We look for a formation energy of −0.813 eV/atom, within 0.050 eV/atom, among 13 crystals of space group Cm. One crystal is calculated at a time. The method is PBE, and the program is SIESTA. Each candidate has a known mean nearest-neighbour distance from previous calculations. The table shows these values.

| candidate | mean nearest-neighbour distance (Å) |
|---|---|
| YScIn2N4 | 2.3153 |
| Nb3V3CN5 | 2.1161 |
| TaVCN | 2.1324 |
| BaSrBi2Sb2 | 3.2696 |
| Al4In4SbAs3P4 | 2.4902 |
| Al3NiAg3 | 2.5890 |
| CoNi2IrSi8 | 2.3479 |
| In2GeSnO7 | 1.9350 |
| W2MoSi5Ge | 2.6249 |
| In8AsP7 | 2.5953 |
| GaInN2 | 2.0301 |
| W4Si5C3 | 2.1564 |
| CsLiMoO4 | 1.9626 |

Among crystals of space group Cm, a larger mean nearest-neighbour distance usually goes with a higher formation energy. The search uses this to pick the next candidate. Candidate one is BaSrBi2Sb2. Its calculated formation energy is −0.616 eV/atom. The last result is too high. A smaller mean nearest-neighbour distance should help, so W2MoSi5Ge (2.6249 Å) is calculated. It gives −0.299 eV/atom. W2MoSi5Ge did not follow the tendency. Its result is further from the target. The mean nearest-neighbour distance is not the whole story, and the search goes on. Since the value is too high, the next candidate should have a smaller mean nearest-neighbour distance. I take CoNi2IrSi8 (2.3479 Å), which yields −0.417 eV/atom. This lies above the target. Next is Nb3V3CN5, whose mean nearest-neighbour distance is smaller, at 2.1161 Å. Its result is −1.129 eV/atom. A straight line through the last two results puts the target at a mean nearest-neighbour distance of about 2.2190 Å. Of the crystals left, W4Si5C3 comes nearest, with 2.1564 Å. It gives 0.372 eV/atom. This is too high. So a crystal with a smaller mean nearest-neighbour distance is next: TaVCN, with 2.1324 Å. It gives −0.807 eV/atom. This matches the target of −0.813 eV/atom within the tolerance. The search ends with this crystal.